The goal is a mean nearest-neighbour distance of 2.733 Å, within 0.020 Å, for Sn (I4_1/amd). The setting to adjust is the share of Sn replaced by Ge, and each run uses MACE-MPA-0 in MACE 0.3.16. Keep in mind that calculations are possible at 0, 25, 50 and 75 % only.

The search begins at 50 %, which gives 2.889 Å. With the result above the target and only one run done, the direction is unclear. A run at 25 % gives 2.925 Å.

The last step went the wrong way, so the next run is at 75 %, on the other side. It gives 2.735 Å. With this, the result is within the tolerance and we stop after three runs.

In the table that follows, the runs described above are given in the same order as they were run.

| share replaced (%) | mean nearest-neighbour distance (Å) |
|---|---|
| 50 | 2.889 |
| 25 | 2.925 |
| 75 | 2.735 |